We want to know at which biaxial strain in the (100) plane the band gap of ScNbPb2O6 (Amm2) comes to 2.844 eV, allowing 0.010 eV either way. PBE calculations in Quantum ESPRESSO will tell us. Keep in mind that runs exist for -4.5, -3, -1.5 and 0 % only.

We start at 0 % and get 2.876 eV. Our first run sat at the end of the range of settings, and its value came out too high. Only settings on one side remain, so we try -1.5 % next, which gives 2.841 eV.

This is within the tolerance, so the search ends here. For exactly 2.844 eV, interpolating between the runs gives a setting of about -1.37 %.